I searched for the share of Ge replaced by C at which the volume per atom of SiGe (zinc blende) comes to 21.694 Å³, with a tolerance of 0.600 Å³, running PET-MAD-S 1.6 in UPET. Runs are only possible at 0, 25, 50, 75 and 100 %, so I'll stick to those.

First I tried 25 %. That gives 17.977 Å³. The value is below the target, and with a single point I can't tell the direction, so I tried 50 % next, which gives 14.955 Å³. That moves the value the wrong way, so I went to 0 % instead. The result is 21.413 Å³. That meets the target within the tolerance, after three runs.

Here are all the runs I just described, in the order I made them:

| share replaced (%) | volume per atom (Å³) |
|---|---|
| 25 | 17.977 |
| 50 | 14.955 |
| 0 | 21.413 |